## Selecting from crystals of two elements by Debye temperature

Using PBE in Quantum ESPRESSO, the Debye temperature is calculated for candidates from 13 crystals of two elements in turn until one lies within 30 K of 988 K. The candidates and their known mean atomic mass are as follows.

| candidate | structure | mean atomic mass (u) |
|---|---|---|
| VB | rock salt | 30.9 |
| Na2S | antifluorite | 26.0 |
| VRu | CsCl type | 76.0 |
| Al2O3 | R-3c | 20.4 |
| ZrRu | CsCl type | 96.1 |
| Ta2S5 | C2/m | 74.6 |
| LiCd3 | Cu3Au type | 86.0 |
| InPd | CsCl type | 110.6 |
| ZnTe | zinc blende | 96.5 |
| Y2O3 | P-3m1 | 45.2 |
| CrSi2 | P6_422 | 36.1 |
| Ni3Pt | Cu3Au type | 92.8 |
| SnC7 | P-43m | 25.3 |

The candidates are crystals of two elements. For such crystals of two elements, earlier results link a higher mean atomic mass with a lower Debye temperature in most cases. The choice relies on this link.

For the first candidate, ZrRu, the Debye temperature comes out as 379 K.

Below target. Next is VB, chosen for its lower mean atomic mass (30.9 u), with the result 807 K.

Since the value is below the target, a crystal with a lower mean atomic mass is chosen next. This is Al2O3 (20.4 u), which gives 986 K.

This crystal is the one that was looked for, and the search ends here.